My question here is simple: what thickness of a film with (110) faces brings the density of states near the Fermi level of AlNi (CsCl type) to 0.466 states/eV per atom, give or take 0.003 states/eV per atom? To find out, I ran PBE calculations in FLEUR. I could only run the calculations at 4.1, 10.2, 16.4 and 22.5 Å, so the answer has to come from those settings.

My first run, at 4.1 Å, gives 0.718 states/eV per atom. At the edge of the available range, the first setting gives a value above the target. The search is thus restricted to one side. Setting 16.4 Å is tried next and yields 0.467 states/eV per atom. That result lies within the tolerance, so two runs were all it took.